We want the pressure that brings the density of RuC3Br2O3 (C2/m) to 3.309 g/cm³. A deviation of up to 0.040 g/cm³ is accepted. The runs use rVV10, in the unnamed code. Calculations can be run at 0, 2, 4 and 8 GPa, and at no other setting.

We start at 2 GPa. The result is 3.636 g/cm³. The current value is too high. It is known that pressure raises the density. This points towards 0 GPa, which gives 3.304 g/cm³. That lies within the tolerance. The search is complete after two runs. For a more precise answer, interpolate between the runs. Exactly 3.309 g/cm³ corresponds to about 0.03 GPa.